**Dependence of the mean nearest-neighbour distance of K4ZnP2 (R-3m) on shear strain between [0001] and [1-100]**

Using r2SCAN in VASP, we search for the shear strain between [0001] and [1-100] at which K4ZnP2 (R-3m) has a mean nearest-neighbour distance of 2.821 Å, to within 0.001 Å. Calculations are available only at 0, +1.5, +3 and +4.5 %.

The calculation at 0 %, the starting point, gives 2.828 Å.
The first run sat at the edge of the available settings and exceeded the target. The search therefore moved inward to +1.5 %, where the result was 2.825 Å.
Drawing a straight line through the last two results gives about +3.5 % for the target. At +3 %, the nearest setting available, the result is 2.821 Å.
The target of 2.821 Å is thus met within the tolerance, and the search stops here.